**Target strain normal to the plane of Ru (hcp): scan over biaxial strain in the (0001) plane**

Calculations with LDA in GPAW 26.7.0 were run for Ru (hcp) to find the biaxial strain in the (0001) plane giving a strain normal to the plane of -0.505 %, within 0.090 %. Runs could be carried out only at -1.6, -0.8, +0.8 and +1.6 %.

A first run was made at -1.6 %. It gave 0.891 %.

The next setting followed from physics: a crystal that is stretched in a plane usually gets thinner across it. As the value was too high, we ran +0.8 %, which gave -0.445 %. This was close enough to the target, and we stopped the search at that point.